The task is to find, among 13 films that contain phosphorus, a crystal with an ionisation energy of 5.04 eV within 0.03 eV. We calculate one candidate after another with PBEsol, using VASP.

The following table shows the band gap of the candidates, which earlier calculations provide.

```
candidate,crystal structure,film,band gap (eV)
Al2Ga3P4N(11-20),R3m,5.6 Å,0.51
Al2PN(11-20),P3m1,8.6 Å,1.06
Al2Ga2P2NCl3(100),–,"10 Å, N at the surface",2.12
GaIn4As2P3(11-20),R3m,6.2 Å,0.45
Al6SbAs3P2(10-10),P31m,6.0 Å,0.84
In5As2P3(11-20),R3m,8.4 Å,1.09
Ta3P3Se2O13(100),–,"10 Å, Se at the surface",0.80
Al2InBP4(11-20),P3m1,5.6 Å,0.22
InB2P3(100),Imm2,6.8 Å,0.64
InBP2(11-20),R3m,5.4 Å,0.19
AlGa4As4P(010),Cm,4.0 Å,1.62
Ge2PNO(010),Cc,6.2 Å,1.28
AlIn4As3P2(100),I-4m2,4.2 Å,1.58
```

For films that contain phosphorus, earlier results link a larger band gap to a higher ionisation energy in most cases, and this guides the choice.

The first candidate is In5As2P3(11-20), and its ionisation energy is 5.10 eV. Since the last value is too high, the next candidate is Al6SbAs3P2(10-10), with a smaller band gap of 0.84 eV. We obtain 5.38 eV. Instead of approaching the target, the result for Al6SbAs3P2(10-10) moves away from it. So the band gap is only part of the picture, and we carry on. Because the result is too high, we move to a smaller band gap and choose GaIn4As2P3(11-20) (0.45 eV). Its result is 5.13 eV. The last two results suggest, by a straight line, a band gap of about 0.31 eV for the target. Among the candidates left, Al2InBP4(11-20) (0.22 eV) is nearest, and its result is 5.03 eV. That is close enough to 5.04 eV, and the search ends with this crystal.